## Adjustment of biaxial strain in the (001) plane to obtain a prescribed mean nearest-neighbour distance for TaW2 (Fmmm)

For TaW2 (Fmmm), the biaxial strain in the (001) plane is varied until the mean nearest-neighbour distance comes within 0.0020 Å of 2.6911 Å, with each setting calculated in SevenNet at the SevenNet-0 level. Only the settings -0.75, 0, +0.75 and +1.5 % are available for runs.

At 0 %, a value of 2.7175 Å is obtained in the first run.
Because a single run gives no indication of how the setting should be changed to lower the value, a second run is performed at -0.75 %. The result is 2.7332 Å.
From a linear estimate based on the last two results, the target is expected near +1.26 %. The closest setting that can be used is +1.5 %, where 2.6922 Å is obtained.
At +1.5 %, the calculated value of 2.6922 Å is sufficiently close to the target, so no further runs are needed.